Identification among films that contain arsenic of a crystal with a given surface energy

The question addressed here is which of 10 films that contain arsenic reaches a surface energy of 0.528 J/m², with a tolerance of 0.020 J/m². It is answered by calculating the surface energy with SevenNet-l3i5 in SevenNet 0.13.0, candidate by candidate.

The following table lists the mean nearest-neighbour distance of the candidates, taken from previous calculations.

\begin{tabular}{lrrr}
\hline
candidate & crystal structure & film & mean nearest-neighbour distance (Å) \\
\hline
Nb6AsP5(010) & Imm2 & 10.0 Å & 2.487 \\
In3Sb2As(11-20) & P3m1 & 4.5 Å & 2.757 \\
AlInAsP(11-20) & R3m & 10.3 Å & 2.457 \\
In3AsP2(11-20) & P3m1 & 6.3 Å & 2.590 \\
AlGaInAs3(11-20) & P3m1 & 6.2 Å & 2.502 \\
AlGaAg2As2I2(100) & C2 & 9.2 Å & 2.535 \\
YZnAsO(100) & P4/nmm & 7.9 Å & 2.326 \\
CdGeAs2(110) & I-42d & 6.3 Å & 2.492 \\
CoAs(010) & Pnma & 3.5 Å & 2.324 \\
InAuAsCl(100) & Pmn2\_1 & 8.1 Å & 2.523 \\
\hline
\end{tabular}

For films that contain arsenic, previous results show a tendency for the surface energy to be lower where the mean nearest-neighbour distance is larger. This is used to guide the search.

For the first candidate, CoAs(010), the calculation yields 0.653 J/m². That is too high, so the next candidate has a larger mean nearest-neighbour distance: YZnAsO(100), at 2.326 Å. It gives 0.827 J/m². The result for YZnAsO(100) runs against the expected trend, moving away from the target. The mean nearest-neighbour distance therefore offers only partial guidance, and the search continues. With the value too high, Nb6AsP5(010) is chosen next for its larger mean nearest-neighbour distance of 2.487 Å. The calculation returns 2.432 J/m². With Nb6AsP5(010), the value departs from the target rather than approaching it, so the mean nearest-neighbour distance cannot be the sole guide. The search is continued. With the value too high, In3Sb2As(11-20) is chosen next for its larger mean nearest-neighbour distance of 2.757 Å. The calculation returns 0.275 J/m². Too low. The search turns to In3AsP2(11-20), whose mean nearest-neighbour distance of 2.590 Å is smaller, and finds 0.531 J/m². With this result inside the tolerance, the crystal sought has been found after five runs.